The target is a volume per atom of 11.83 Å³, within 0.90 Å³. There are 12 crystals with the rock-salt structure to choose from. Candidates are calculated one by one, using r2SCAN+rVV10 in the unnamed plane-wave code. For each candidate, the mean atomic mass is known in advance. It is shown below.

| candidate | mean atomic mass (u) |
|---|---|
| SnTe | 123 |
| AlN | 20 |
| ZrC | 52 |
| HfN | 96 |
| CsH | 67 |
| SrO | 52 |
| CdS | 72 |
| LiF | 13 |
| NaF | 21 |
| KCl | 37 |
| BN | 12 |
| PbSe | 143 |

Among crystals with the rock-salt structure, a higher mean atomic mass mostly goes with a larger volume per atom. Earlier results show this. We use it to pick the next candidate.

The first candidate is SnTe. Its volume per atom comes out at 31.69 Å³.

This lies above the target. A lower mean atomic mass should help. KCl is taken next, with a mean atomic mass of 37 u. The result is 30.35 Å³.

That is too high. So the next crystal should have a lower mean atomic mass. The choice is BN, with a mean atomic mass of 12 u. It gives 5.31 Å³.

A straight line through the last two results puts the target at a mean atomic mass of about 19 u. Among the crystals left, AlN comes nearest, at 20 u. It gives 8.19 Å³.

Draw a straight line through the last two results. It reaches the target near a mean atomic mass of 30 u. The closest remaining candidate is NaF, with 21 u. Its result is 11.94 Å³.

The search ends here. This crystal is the one sought.